Our aim is to tune the pressure until the lattice parameter c of In3BrO4 (P4/mmm) equals 8.33 Å within 0.05 Å, with every step computed using SevenNet-l3i5 in SevenNet. The calculations, however, can only be carried out at 0, 4, 8 and 16 GPa, and at no other settings.

At 0 GPa, the initial run gives a value of 8.69 Å. The result up to this point is too high. It is known that pressure usually shortens the lattice parameters, so the setting has to be shifted accordingly, and with 8 GPa the calculation gives 8.11 Å. A straight line through the last two runs reaches the target at about 5.0 GPa. The nearest available setting is 4 GPa, and there the result is 8.35 Å. Since this is within the tolerance, no further runs are needed, and the search ends after three runs.